We search 14 crystals that contain cadmium for a formation energy of -2.03 eV/atom, within 0.09 eV/atom, calculating one candidate at a time with PBEsol+D3(BJ) in SIESTA. We already know the mean nearest-neighbour distance of each candidate from previous calculations. The values are as follows.

```
candidate          structure  mean nearest-neighbour distance (Å)
Cd4SeS3                   Cm                                 2.52
Zn6Cd2SeS7                Cm                                 2.34
Cd4Te3Se                  Cm                                 2.71
Cd3BrCl3F2              Fmm2                                 2.35
CdF2                  P3_121                                 2.24
MgCdS2O8                Amm2                                 1.61
Cd2AsBr                 P3m1                                 2.62
Mg6Cd2SeS7                Cm                                 2.46
ZnCdAsI                 P3m1                                 2.57
KCdF3       cubic perovskite                                 2.36
Mg2ZnCdO4               P3m1                                 1.99
RbCdF3      cubic perovskite                                 2.37
CdZnS2                   R3m                                 2.36
Mg4CdSe3S2             I-4m2                                 2.51
```

For crystals that contain cadmium, earlier results link a larger mean nearest-neighbour distance to a higher formation energy in most cases. We let this steer the search. First we calculate ZnCdAsI, which gives a formation energy of -0.23 eV/atom. Too high. A smaller mean nearest-neighbour distance should help, so we try Mg2ZnCdO4 (1.99 Å) and get -2.00 eV/atom. With this crystal the search is complete after two runs, since it is the one we are looking for.